**Searching films with (001) faces that contain oxygen for a target electron affinity**

Which of 14 films with (001) faces that contain oxygen has an electron affinity of 4.6 eV, to within 0.2 eV? We calculate the electron affinity one candidate at a time with PBE in Quantum ESPRESSO 7.5.

Here are the mean nearest-neighbour distances of the candidates, from calculations done before.

| candidate | crystal structure | film | mean nearest-neighbour distance (Å) |
|---|---|---|---|
| Sr3Mn2O5(001) | – | 13 Å, Mn at the surface | 2.2882 |
| Mg2ZnO3(001) | Immm | 9.1 Å | 2.0491 |
| Hf2S3O(001) | P2_1 | 6.6 Å | 2.2118 |
| HfO2(001) | I4_1/amd | 13.2 Å | 2.0679 |
| SnO2(001) | rutile | 6.5 Å | 2.0044 |
| GaBiO3(001) | C2/m | 20.7 Å | 2.0490 |
| ZrHfO4(001) | P2_1/c | 5.4 Å | 1.9725 |
| NaLuO2(001) | I4_1/amd | 10.1 Å | 2.1915 |
| Ba2TiO4(001) | I4/mmm | 20.2 Å | 2.2212 |
| GeO2(001) | Pbcn | 7.3 Å | 1.7992 |
| HfTiO4(001) | C2/m | 19.5 Å | 1.9063 |
| LiAlO2(001) | P4_12_12 | 7.9 Å | 1.7670 |
| TiO2(001) | – | 7 Å, O at the surface | 1.9373 |
| Sr3Ca2O5(001) | – | 13 Å, Ca at the surface | 2.4282 |

For films with (001) faces that contain oxygen, earlier results suggest that as the mean nearest-neighbour distance rises, the electron affinity tends to fall. That helps in choosing which candidate to try.

First we calculate GeO2(001) and obtain 5.3 eV. Since the value is too high, we move to TiO2(001), which has a larger mean nearest-neighbour distance (1.9373 Å). The result is 4.7 eV. This is the crystal we were after, which ends the search after two runs.